## A target mean nearest-neighbour distance among crystals that contain arsenic

We searched 13 crystals that contain arsenic for a mean nearest-neighbour distance of 2.63 Å (tolerance 0.02 Å), calculating one candidate after another with r2SCAN in the unnamed plane-wave code.

The candidates with their known mean atomic mass:

```
candidate             mean atomic mass (u)
AlB2SbAs2 (P3m1)                     53.37
Al3GaSb2AsP (Pm)                     62.51
TlBAsP (R3m)                         80.27
GaInSbAs (Pmm2)                      95.31
ZnGaAsS (R3m)                        60.52
Ga4SbAs2P (R3m)                      72.68
TaAs (WC type)                      127.94
Tl3AsS3 (R3m)                       112.03
AlGa2SbAs2 (Imm2)                    73.01
ZnGeAsP (I2_12_12_1)                 60.98
Al2Ga4Sb3As3 (P3m1)                  76.91
ZnSiAs2 (I-42d)                      60.83
Ru2AsTe (Pmm2)                      101.17
```

The choice is guided by earlier results for crystals that contain arsenic: in these, a higher mean atomic mass usually comes with a larger mean nearest-neighbour distance. The first candidate is Tl3AsS3, with a mean nearest-neighbour distance of 2.60 Å. That is too low, so next is a crystal with a higher mean atomic mass: TaAs, at 127.94 u. It gives 2.62 Å. This meets the target of 2.63 Å, so it is the crystal in question.